Search over pressure for a wanted minimum direct gap of Al2O3 (R-3c)

For Al2O3 (R-3c), the pressure was sought at which the minimum direct gap equals 6.32 eV, within 0.01 eV. The answer was obtained from PBEsol calculations in VASP 6.6.1. The answer has to be looked for among 0, 1.5, 3 and 6 GPa, since runs are possible at these settings only.

The first run, at 1.5 GPa, gave 6.11 eV. Too low a value was obtained, and one run does not show which way to go. A second run at 0 GPa gave 6.03 eV. A linear estimate from the last two runs puts the target at about 5.4 GPa, so the nearest setting available, 6 GPa, was used next. It gave 6.32 eV. With this result the target of 6.32 eV is reached within the tolerance, and the search was ended after three runs.

A complete list of the runs is given below, in chronological order.

| pressure (GPa) | minimum direct gap (eV) |
|---|---|
| 1.5 | 6.11 |
| 0 | 6.03 |
| 6 | 6.32 |